Target: a strain normal to the plane of -1.821 % for CdCu2SnTe4 (I-42m), within 0.200 %. Variable: biaxial strain in the (110) plane. Method: MACE-MPA-0 in MACE 0.3.16. The settings at which a run can be performed are -2.4, -1.2, +1.2 and +2.4 %, and no intermediate values are available.

Run 1 is made at +1.2 %. Result: -0.954 %. +2.4 % is chosen next because the value so far is too high and a crystal that is stretched in a plane usually gets thinner across it. It gives -1.852 %. This meets the target of -1.821 % within the tolerance, and the search is complete after two runs.